At which biaxial strain in the (0001) plane does Al2Se3 (R3) have a minimum direct gap of 2.61 eV, within 0.01 eV? We answer this question with GLLB-SC calculations in GPAW. For the geometry, we rely on a prior relaxation with r2SCAN. We can only run the calculations at 0, +0.75, +1.5 and +2.25 %.

We start at 0 % and obtain 2.74 eV.

I start at one end of the range, and the result is too high. This leaves settings on one side only. With +1.5 %, the value becomes 2.61 eV.

This lies within the tolerance of the target, so the search ends after two runs.